Among 12 films with (110) faces, we look for one whose surface energy lies within 0.040 J/m² of 0.692 J/m². The calculations use SevenNet at the SevenNet-0+D3(BJ) level, one candidate at a time.

Values of mean nearest-neighbour distance from earlier calculations are available for all candidates:

```json
[
  {"candidate": "Ta2O5(110)", "crystal structure": "Cmmm", "film": "7.4 Å", "mean nearest-neighbour distance (Å)": 1.9001},
  {"candidate": "AlAs(110)", "crystal structure": "zinc blende", "film": "8.1 Å", "mean nearest-neighbour distance (Å)": 2.4297},
  {"candidate": "MgSe(110)", "crystal structure": "zinc blende", "film": "12.6 Å", "mean nearest-neighbour distance (Å)": 2.5331},
  {"candidate": "YScN2(110)", "crystal structure": "P4/mmm", "film": "11.7 Å", "mean nearest-neighbour distance (Å)": 2.2755},
  {"candidate": "SrO(110)", "crystal structure": "rock salt", "film": "7.2 Å", "mean nearest-neighbour distance (Å)": 2.3845},
  {"candidate": "LiCl(110)", "crystal structure": "rock salt", "film": "14.6 Å", "mean nearest-neighbour distance (Å)": 2.4473},
  {"candidate": "HfSiO4(110)", "crystal structure": "I4_1/amd", "film": "9.4 Å", "mean nearest-neighbour distance (Å)": 1.7208},
  {"candidate": "InP(110)", "crystal structure": "zinc blende", "film": "10.5 Å", "mean nearest-neighbour distance (Å)": 2.5300},
  {"candidate": "Sc3Al2N5(110)", "crystal structure": "C2/m", "film": "11.6 Å", "mean nearest-neighbour distance (Å)": 2.0129},
  {"candidate": "MgSnP2(110)", "crystal structure": "I-42d", "film": "6.3 Å", "mean nearest-neighbour distance (Å)": 2.4881},
  {"candidate": "Y2Si2O7(110)", "crystal structure": "C2/m", "film": "5.4 Å", "mean nearest-neighbour distance (Å)": 1.7409},
  {"candidate": "GaCuTe2(110)", "crystal structure": "I-42d", "film": "4.2 Å", "mean nearest-neighbour distance (Å)": 2.5435}
]
```

The choice of candidate is guided by earlier results for films with (110) faces: in these, the mean nearest-neighbour distance and surface energy mostly move in opposite directions, so a larger mean nearest-neighbour distance points to a lower surface energy.

The search starts with MgSnP2(110). Its surface energy comes out at 0.826 J/m². The result lies above the target. We therefore move to a larger mean nearest-neighbour distance and try GaCuTe2(110) (2.5435 Å), which gives 0.447 J/m². Drawing a straight line through the two most recent results points to a mean nearest-neighbour distance near 2.5077 Å. We therefore try InP(110) (2.5300 Å) and obtain 0.749 J/m². As the value exceeds the target, a crystal with a larger mean nearest-neighbour distance is chosen next. This is MgSe(110), at 2.5331 Å, and the result is 0.700 J/m². The value is close enough to 0.692 J/m², so this is the crystal required.